Which biaxial strain in the (001) plane puts the mean nearest-neighbour distance of TiAlPd4I2 (Imm2) at 2.6453 Å, allowing 0.0010 Å either way? Runs with PBE+D3(BJ) in VASP provide the answer. The calculations could be run only at -1.2, 0, +1.2 and +2.4 %.

At −1.2 %, the first calculation yields 2.6581 Å.

The first result, from an end of the range, was too high. All remaining settings lie on one side of it. The next choice is 0 %. That run returns 2.6489 Å.

The change went the right way without arriving. So the next run moves on to +2.4 %. It returns 2.6384 Å.

The last two runs define a straight line. It hits the target at roughly +0.8 %. At +1.2 %, the nearest setting, the value is 2.6428 Å.

The search stops here with no setting that fits. Neighbouring settings 0 % and +1.2 % give results on either side of 2.6453 Å. Neither is within the tolerance. Setting +1.2 % comes closest, with 2.6428 Å. Linear interpolation puts the target at around +0.7 %.

The table below lists every run described above, in the order in which it was made.

| strain (%) | mean nearest-neighbour distance (Å) |
|---|---|
| −1.2 | 2.6581 |
| 0 | 2.6489 |
| 2.4 | 2.6384 |
| 1.2 | 2.6428 |